Runs with HSE06@PBE in GPAW are used to pin down the strain along [100] under uniaxial stress at which the minimum direct gap of Si3GeO8 (P2/m) equals 6.050 eV, to within 0.007 eV. The geometries used here come from an earlier relaxation with PBEsol. We can run at -2.4, -1.6, -0.8 and 0 % and at no other settings.

We begin at −1.6 %, which gives 5.991 eV. The result falls short of the target, but one run alone says nothing about the direction, so 0 % is tried next and gives 5.901 eV. A straight line through the last two runs reaches the target at about −2.65 %. The nearest setting available is −2.4 %, which gives 6.049 eV. This meets the target of 6.050 eV to within the tolerance, and the search ends.